Using PBEsol in the unnamed plane-wave code, we look for the share of O replaced by S at which PaO2 (fluorite) reaches a maximum zone-centre vibration frequency of 310.79 cm⁻¹, allowing 7.00 cm⁻¹ either way. The available settings are 0, 25, 50, 87.5 and 100 %, and no others can be run.

Starting at 25 %, we get 429.31 cm⁻¹.

That is too high, and from one run we cannot tell which way to go, so the second run is at 50 %. It gives 369.71 cm⁻¹.

A linear estimate from the last two runs gives about 75 %. The nearest setting we can use is 87.5 %, and it gives 325.72 cm⁻¹.

That moved in the right direction, just not far enough. The next run is at 100 %, with a result of 308.97 cm⁻¹.

This is close enough to the target of 310.79 cm⁻¹, which ends the search after four runs.